Among 12 crystals that contain lutetium, one is sought whose minimum direct gap lies within 0.100 eV of 3.065 eV. Candidates are calculated one after the other, using r2SCAN in VASP. Structures were relaxed beforehand with PBEsol.

For all candidates, the mean atomic mass is known in advance. It is listed here.

| candidate | mean atomic mass (u) |
|---|---|
| LuAl3O6 (R3) | 35 |
| LuAlO3 (I4/mcm) | 50 |
| Lu2Sn2O7 (Fd-3m) | 64 |
| Lu2ScAlO6 (P4/mmm) | 52 |
| LuVO4 (I4_1/amd) | 48 |
| LaLuAl2O6 (R32) | 46 |
| LaLuSc2O6 (P-3m1) | 50 |
| LuTaO4 (P-4m2) | 70 |
| LuSF (R-3m) | 75 |
| LuSeF (R-3m) | 91 |
| LuAl2BO6 (R32) | 34 |
| La2LuAlO6 (Pm) | 58 |

Earlier results for crystals that contain lutetium show that a higher mean atomic mass mostly goes with a smaller minimum direct gap. This guides the choice of candidates. The first run is for LuTaO4. Its minimum direct gap is 3.331 eV. This is too high. A crystal with a higher mean atomic mass is next: LuSF, with 75 u. It gives 3.573 eV. The run for LuSF went the wrong way. The mean atomic mass evidently does not settle the outcome by itself. Since the value is too high, a crystal with a higher mean atomic mass is chosen next. This is LuSeF, with 91 u, and it gives 3.006 eV. This crystal is the match. The search took three runs.